Candidates are taken from 15 crystals that contain aluminium and calculated one by one with VASP 6.6.1 at the HSE06 level, until one has a band gap within 0.20 eV of 2.13 eV. All structures had been relaxed beforehand using PBEsol.

The following table lists the known mean atomic mass of each candidate.

```
candidate,mean atomic mass (u)
AlCo3 (Cu3Au type),50.95
Ga3AlN4 (P3m1),36.52
AlN (wurtzite),20.49
TiAlIrRu (P4mm),92.03
AlIn3Sb3N (R3m),93.84
Ba2TaAlO6 (P4/mmm),57.86
ScAl2BiO6 (P4_2/mcm),40.39
Sc4Al2GaInN8 (Cmmm),33.15
MgAlInO4 (R3m),32.87
AlGaO3 (R-3),28.94
TaNbAl2O8 (Imm2),37.98
Al3Ga3SbAs5 (P3m1),65.54
Al2Ga3SbAs4 (R3m),68.46
ScAlInN3 (P3m1),38.13
AlGa2In2Sb5 (P1),100.49
```

Trend used for selection, valid for crystals that contain aluminium: a higher mean atomic mass usually goes with a smaller band gap, according to earlier results. Ga3AlN4 is calculated first. Result: 3.68 eV. Above target. A candidate with a higher mean atomic mass is taken: Ba2TaAlO6, mean atomic mass = 57.86 u, giving 2.20 eV. The crystal sought has been found, after two runs.